At which biaxial strain in the (0001) plane does the volume per atom of In4AsP3 (R3m) come to 25.775 Å³, within 0.070 Å³? We answer this with PET-OMAD-S calculations in UPET. The available settings are -2, -1, 0, +1 and +2 %. No others can be used.

A run at 0 % comes first. It returns 26.092 Å³. The value so far is too high. We know that stretching a crystal usually gives it more volume. The next setting is therefore -2 %. It gives 25.371 Å³. Draw a straight line through the last two points. It meets the target near -0.9 %. At -1 %, the closest setting, we get 25.726 Å³. The target of 25.775 Å³ is met within the tolerance. The search stops here.